The volume per atom of RhRu9 (P-6m2) as a function of biaxial strain in the (0001) plane

Using r2SCAN in VASP 6.6.1, we search for the biaxial strain in the (0001) plane that gives RhRu9 (P-6m2) a volume per atom of 13.23 Å³, within a tolerance of 0.05 Å³. Only the settings -2.4, -1.2, 0, +1.2 and +2.4 % can actually be computed here.

The first run, at +2.4 %, gives 14.04 Å³.

So far the result is too high. We know that stretching a crystal usually gives it more volume. That points us to +1.2 %, and this run gives 13.80 Å³.

Drawing a straight line through the last two results, we expect the target at about −1.7 %. At −1.2 %, the nearest setting we can use, the result is 13.34 Å³.

Still short of the target, so we push on to −2.4 %, which gives 13.10 Å³.

Neither −2.4 % nor −1.2 % gives a result within the tolerance, although the target of 13.23 Å³ lies between them. Of the two, −1.2 % comes closest with 13.34 Å³. Drawing a straight line between the two results, we would reach the target at about −1.7 %.